### A target effective electron mass among crystals of space group Cm

This search goes through 11 crystals of space group Cm to find one with an effective electron mass of 0.277 mₑ, within 0.007 mₑ. Candidates are calculated one by one with PBEsol, using GPAW 26.7.0. All structures had first been relaxed with PBE. The properties were then calculated with another method.

From earlier calculations, the minimum direct gap of every candidate is already known:

\begin{tabular}{lr}
\hline
candidate & minimum direct gap (eV) \\
\hline
YGa2InO6 & 1.859 \\
Lu3GaO6 & 2.623 \\
K2Na3Ag3Se4 & 0.903 \\
YGaN2 & 1.892 \\
HfTiSi8C10 & 0.942 \\
AlIn3O6 & 1.323 \\
Y2SiGeO7 & 4.319 \\
LuGa3O6 & 2.102 \\
ScGaN2 & 2.778 \\
Ga7InAs3P5 & 0.747 \\
Ga4B3P7 & 0.721 \\
\hline
\end{tabular}

Earlier results for crystals of space group Cm show that those with a larger minimum direct gap mostly have a larger effective electron mass. This rule guides the choice of the next candidate.

First, K2Na3Ag3Se4 is calculated. The result is an effective electron mass of 0.250 mₑ. Too low. Following the rule of thumb, we pick AlIn3O6, with a larger minimum direct gap of 1.323 eV. The result is 0.214 mₑ. For AlIn3O6, the value went the wrong way, contrary to the rule of thumb. This shows that the minimum direct gap is not the only factor. We continue. To raise the result, we choose a larger minimum direct gap. The candidate YGaN2 (1.892 eV) gives 0.277 mₑ. The value is within the tolerance. This crystal is therefore the one sought, and the search ends after three runs.